This search aims to identify, among 11 crystals of three elements, one whose band gap equals 1.8 eV within 0.2 eV. The band gap of each candidate is computed individually with AM05 in Quantum ESPRESSO. Structural relaxation had been performed separately, with r2SCAN, before the values reported here were computed.

For all candidates, the mean atomic mass is available beforehand, as listed below.

```
candidate  structure  mean atomic mass (u)
Zn2CuPd       P4/mmm                    75
Zn2CdCu       P4/mmm                    77
TaNbO5            Pm                    51
NbWC2           Pmm2                    75
SiGeO4            C2                    27
RbICl2          R-3m                    71
La2Si2O7      P2_1/m                    41
ZrW2N3        I4/mmm                    83
CuAuO2          R-3m                    73
Al4CdO7         C2/c                    28
SrSO3         P2_1/m                    34
```

Earlier results for crystals of three elements show that those with a higher mean atomic mass mostly have a smaller band gap. This guides the choice of candidates.

The first candidate is Al4CdO7, with a calculated band gap of 3.1 eV. This is above the target, so a crystal with a higher mean atomic mass is taken next. The choice is La2Si2O7, whose mean atomic mass is 41 u, and it gives 5.0 eV. With La2Si2O7, the search moved away from the target rather than toward it, in contradiction to the rule of thumb. Evidently more than the mean atomic mass is involved. The search is carried on from here. Since the value exceeds the target, the next candidate should have a higher mean atomic mass. The calculation for NbWC2, whose mean atomic mass is 75 u, gives 0.0 eV. Because the result lies below the target, the choice falls on a crystal with a lower mean atomic mass, namely TaNbO5 (51 u). The calculated value is 1.7 eV. With this result inside the tolerance, the search identifies this crystal as the one sought.